Which of the crystals with the zinc-blende structure comes closest to a target Young's modulus?

Among 9 crystals with the zinc-blende structure, one with a Young's modulus of 76 GPa, within 9 GPa, is to be found. Candidates are calculated one by one with AM05 in VASP 6.6.1. For each candidate, the volume per atom is available from earlier calculations, as listed here.

| candidate | volume per atom (Å³) |
|---|---|
| HgTe | 35.0 |
| GeSn | 28.9 |
| ZnO | 11.9 |
| GaN | 11.3 |
| AlN | 10.5 |
| ZnS | 19.4 |
| InN | 15.5 |
| BAs | 13.6 |
| SiGe | 21.5 |

For crystals with the zinc-blende structure, earlier results suggest that the Young's modulus tends to be lower when the volume per atom is larger. We let this guide the search.

1. Starting with AlN, we find a Young's modulus of 299 GPa.
2. The result is above the target. The next candidate should have a larger volume per atom, so we take HgTe (35.0 Å³) and obtain 39 GPa.
3. From a straight line through the last two results we estimate a volume per atom of 31.5 Å³. The nearest candidate left is GeSn, with 28.9 Å³, giving 77 GPa.

We have found the crystal we were looking for, which ends the search.